## Choice of the thickness of a film with (111) faces for a prescribed mean nearest-neighbour distance of ZnPt3 (Cu3Au type)

For ZnPt3 (Cu3Au type), the thickness of a film with (111) faces required for a mean nearest-neighbour distance of 2.7243 Å within 0.0010 Å is located by successive MACE-MPA-0 runs in MACE 0.3.16. Calculations are available only at the following settings: 4.5, 6.7, 8.9 and 11.2 Å.

The first run, at 6.7 Å, gives 2.7391 Å. Since the value is too high and its dependence on the setting is unknown, a second point at 8.9 Å is calculated: 2.7393 Å. Since the previous step increased the deviation, the next setting is 4.5 Å, on the other side, with 2.7248 Å. This agrees with the target within the tolerance. The search ends after three runs.